Find the biaxial strain in the (010) plane for which the band gap of AlIn3AsP3 (Cm) is 1.187 eV, to within 0.020 eV. The band gap comes from r2SCAN calculations in the unnamed plane-wave code. The available settings are -1.2, 0, +1.2 and +2.4 %. There are no runs at any other setting.

We start at 0 %. That gives 1.389 eV.
Too high, and one run alone gives no direction. At +1.2 % the result is 1.192 eV.
Inside the tolerance. The search finishes after two runs.